**Debye temperature search among crystals that contain rhenium**

Task: find which of 10 crystals that contain rhenium has a Debye temperature of 260.13 K, within 6.00 K. Debye temperature calculated one candidate at a time with PET-OMat-S in UPET 0.3.1.

From earlier calculations, volume per atom is already available for each candidate:

```
candidate         volume per atom (Å³)
TaNbRe2 (C2/m)                  16.457
TaReW2 (F-43m)                  16.291
ReMo2 (Fmmm)                    15.546
ScRe2SiC (Cmcm)                 15.081
NiReP (P-62m)                   12.059
Cr3Re (P4/mmm)                  12.566
GaIrRe6 (P4/mmm)                14.929
K2ReBr6 (Fm-3m)                 33.597
ReTeS (F-43m)                   21.773
ReW3 (Immm)                     15.898
```

For crystals that contain rhenium, earlier results give a trend: where the volume per atom is larger, the Debye temperature is mostly lower. The choice of candidates follows this. Run 1, TaReW2: Debye temperature 353.77 K. Above target. The next candidate, ReTeS, has a larger volume per atom of 21.773 Å³ and returns 260.19 K. Accepted as the crystal looked for. Total: two runs.